**Finding the biaxial strain in the (001) plane that gives K2PtBr4 (P4/mmm) a chosen strain normal to the plane**

In this search, the setting that changes is the biaxial strain in the (001) plane, and the goal is a strain normal to the plane of -1.1 % for K2PtBr4 (P4/mmm), within 0.1 %. All runs use r2SCAN in VASP 6.6.1. Only the following settings can be computed: -2, -1, +1 and +2 %.

A first calculation at -1 % yields 0.6 %.

With the current result too high, physics offers a clear hint: a crystal that is stretched in a plane usually gets thinner across it. Following that hint, the search moves to +2 %, which gives -1.2 %. This is close enough to the target of -1.1 %, so the search stops after two runs.